For HgSe (zinc blende), which pressure gives a volume per atom of 22.77 Å³, within 0.20 Å³? I find out by running PBE calculations in the unnamed code. Keep in mind that the calculations cover just -2, -1, 0, 0.9, 2.1, 4.5, 9, 15, 22.5 and 30 GPa. Values in between were not computed.

Starting at 2.1 GPa, I obtain 29.33 Å³. The value so far is too high. Since pressure lowers the volume per atom, I know which side to search on, and I try 22.5 GPa next. It gives 23.43 Å³. I moved in the right direction but fell short, so the next run is at 30 GPa, further on. It gives 22.31 Å³. The search ends without a match. The target of 22.77 Å³ lies between the results for 22.5 GPa and 30 GPa, which are neighbours, yet both miss the tolerance. I report 30 GPa as the closest, with 22.31 Å³. Interpolating linearly between the two gives about 26.92 GPa.

Here are all of these runs in one table, in the order I carried them out.

| pressure (GPa) | volume per atom (Å³) |
|---|---|
| 2.1 | 29.33 |
| 22.5 | 23.43 |
| 30 | 22.31 |